**A search among crystals of space group Pm-3m for a chosen effective electron mass**

The question was which of 11 crystals of space group Pm-3m has an effective electron mass of 0.25 mₑ, within 0.02 mₑ. The effective electron mass had to be calculated with WC in FLEUR for one candidate at a time. The structures were not relaxed in these calculations but had been relaxed with PBEsol before.

The following table gives the band gap of the candidates, taken from earlier calculations.

```
candidate  band gap (eV)
SnPb3F8             3.49
Sn3PbF8             3.19
Rb4I3F              3.57
Cs4ClF3             5.05
Sr4TeS3             2.03
Na8Se3S             2.09
Rb4IF3              4.44
Cs4H3F              2.05
Na8SeS3             2.31
Ba3PbSe4            1.54
Cs3KF4              5.28
```

To choose the next candidate, I relied on earlier results for crystals of space group Pm-3m: those with a larger band gap mostly show a larger effective electron mass.

The search began with Cs3KF4, which gave 0.45 mₑ. This value is too high. A smaller band gap was called for, so I chose Rb4I3F, at 3.57 eV, which gave 0.37 mₑ. The result being too high, the next candidate was Na8SeS3, which has a smaller band gap (2.31 eV). It gave 0.27 mₑ. That result identifies the crystal I was looking for, and no further candidates were examined.